# Density of AlIn2Sb2As (Imm2) as a function of biaxial strain in the (001) plane

Target for AlIn2Sb2As (Imm2): density of 5.07 g/cm³, tolerance 0.01 g/cm³. The setting varied is biaxial strain in the (001) plane. Calculations use PBE in VASP. The grid of settings is fixed at -4.5, -3, -1.5 and 0 %, so every run has to use one of these.

At 0 % the result is 5.00 g/cm³. As stretching a crystal usually lowers its density, a value that is too low calls for a step toward −1.5 %. That run gives 5.07 g/cm³. This result is close enough to 5.07 g/cm³, and the search ends.